For HfWCN (R3m), the aim is to find the pressure at which the mean nearest-neighbour distance becomes 2.209 Å, within 0.002 Å. This was done with PBE, using GPAW 26.7.0. Keep in mind that we can run it at 0, 5, 10 and 15 GPa, and at no other setting.

I started at 10 GPa, which gave 2.187 Å. The value so far is too low. Since pressure usually brings the atoms closer together, the next setting belongs on the side that corrects this, so I tried 0 GPa, which gives 2.208 Å. That meets the target within the tolerance, so there was no need to go further. In all, the search used two runs.